The goal is the pressure at which Sc2Al3B3N8 (Pm) has a band gap of 1.880 eV, to within 0.005 eV. Runs use PBEsol in VASP 6.6.1. Only the settings 0, 2, 4 and 8 GPa are available for runs.

At 0 GPa, the calculation gives 1.987 eV. 2 GPa is tried next and gives 1.962 eV. It was the only direction left, because the first run used an extreme setting and its value was too high. The last two runs, joined by a straight line, point to about 8.6 GPa. The closest setting we can use is 8 GPa, giving 1.878 eV. This is within the tolerance, so the search ends.